An effective electron mass of 0.165 mₑ, within 0.020 mₑ, is to be found among 8 crystals of space group C2. Calculations with r2SCAN in GPAW are carried out for one candidate at a time. The table below lists the band gap of the candidates, as obtained in earlier calculations.

```
candidate     band gap (eV)
Zn4Hg2Te4SeS          0.697
Cs2AlGaS4             3.796
Si3Ge3N8              3.531
Al3GaOs2              0.586
Cd2Sn2AsP3            0.559
Al3InAg4Te8           1.284
LuYSi2O7              5.390
Cd4Hg2Te4SeS          0.506
```

Among crystals of space group C2, earlier results indicate that the effective electron mass is mostly larger where the band gap is larger. The candidates are selected with this in mind.

1. The search begins with Cs2AlGaS4, and its effective electron mass is found to be 0.396 mₑ.
2. To lower the result, a crystal with a smaller band gap is required, and Al3InAg4Te8, with 1.284 eV, is selected. It gives 0.132 mₑ.
3. This result is too low, so a crystal with a larger band gap is taken next: Si3Ge3N8, with a band gap of 3.531 eV. It gives 0.379 mₑ.

After three runs, the search was ended without a match. On the basis of the results obtained and the rule that guided the search, the wanted crystal would be expected to have a band gap between 1.284 eV and 3.531 eV, but none of the untried candidates falls in that interval. The closest result was obtained for Al3InAg4Te8, with 0.132 mₑ.